**Finding a crystal with a set ionisation energy among films with (110) faces**

This search runs through 14 films with (110) faces one by one. It stops at an ionisation energy of 6.1 eV, within 0.1 eV. All calculations use HSE06 in VASP. The structures were relaxed beforehand with r2SCAN.

Known values of the band gap, from earlier calculations, are as follows:

| candidate | crystal structure | film | band gap (eV) |
|---|---|---|---|
| Mg2C(110) | antifluorite | 7.7 Å | 0.9 |
| ZnO(110) | rock salt | 12.1 Å | 1.6 |
| InAgSe2(110) | I-42d | 10.7 Å | 1.9 |
| InAs(110) | zinc blende | 6.4 Å | 1.1 |
| CdGeAs2(110) | I-42d | 8.6 Å | 1.2 |
| V2Zn2O7(110) | C2/m | 10.1 Å | 3.8 |
| ScInN2(110) | P4/mmm | 6.8 Å | 0.6 |
| HgSe(110) | zinc blende | 4.3 Å | 1.9 |
| AlP(110) | zinc blende | 17.4 Å | 1.9 |
| ScN(110) | zinc blende | 5.1 Å | 2.0 |
| CuCl(110) | zinc blende | 9.4 Å | 2.7 |
| SnTe(110) | rock salt | 4.5 Å | 1.4 |
| MgZnO2(110) | P4/mmm | 8.5 Å | 2.9 |
| TiRhAs(110) | half-Heusler | 4.1 Å | 1.0 |

The choice is guided by earlier results for films with (110) faces. There, a larger band gap usually means a higher ionisation energy. Candidate one is InAs(110). Result: 5.3 eV. That is too low. The next candidate has a larger band gap: ZnO(110), at 1.6 eV. It gives 6.2 eV. This crystal meets the target of 6.1 eV. The search stops.